Matching a target electronic permittivity within a set of crystals that contain bromine

Search among 10 crystals that contain bromine for an electronic permittivity of 2.33, within 0.10. Method: r2SCAN in the unnamed plane-wave code, one candidate per run.

Earlier calculations give the following values of band gap for the candidates.

```
candidate          band gap (eV)
Ag4Br3Cl (P-43m)            1.56
Ag3Br2Cl (P-3m1)            1.31
K4BrCl3 (Pm-3m)             5.57
Cd3Br4F2 (I4/mmm)           2.55
Ca2AuBrO2 (R-3m)            3.25
Bi2IBrO2 (Pmn2_1)           2.44
Na3CuBr4 (P-43m)            2.15
K4BrCl3 (R-3m)              5.23
MgSn2Br6 (P-31m)            2.07
Cs3RbPb4Br12 (Pm)           3.26
```

The choice relies on earlier results for crystals that contain bromine: where the band gap is larger, the electronic permittivity is mostly lower.

Candidate 1, Ca2AuBrO2: electronic permittivity 4.03. Above target. K4BrCl3 (R-3m), whose band gap is larger at 5.23 eV, gives 2.30. This is the crystal that was sought. The search ends.